Looking for the right shear modulus among crystals of four elements

We have 11 crystals of four elements and want the one with a shear modulus of 82.5 GPa, allowing 3.0 GPa. The shear modulus is calculated with SevenNet-0 in SevenNet for one candidate at a time.

From earlier calculations we already know the formation energy of every candidate. Here they are:

| candidate | formation energy (eV/atom) |
|---|---|
| Al5GaAs3P3 (P31m) | -0.535 |
| Be7HgTe2S6 (P3m1) | -0.652 |
| Sr2HfTiO6 (P4/mmm) | -3.277 |
| YSc2In2N5 (Imm2) | -1.027 |
| CoNiCu4Ag2 (P4/nmm) | 0.208 |
| Zr2SiGeO8 (I-4m2) | -2.813 |
| InAg7AuSn (Pm) | 0.019 |
| CuSeCN (P6_3mc) | 0.183 |
| CaZnCd2O4 (Pm) | -1.584 |
| MgHgTeSe (P3m1) | -0.584 |
| AlGaInSb3 (Cm) | -0.146 |

Earlier results for crystals of four elements show that those with a higher formation energy mostly have a lower shear modulus. We use this to guide the choice.

1. For MgHgTeSe, our first candidate, the calculation gives 9.8 GPa.
2. Too low. Next is Zr2SiGeO8, whose formation energy is lower, at -2.813 eV/atom. Its result is 81.2 GPa.

This lies within the tolerance of the target, so we have found our crystal.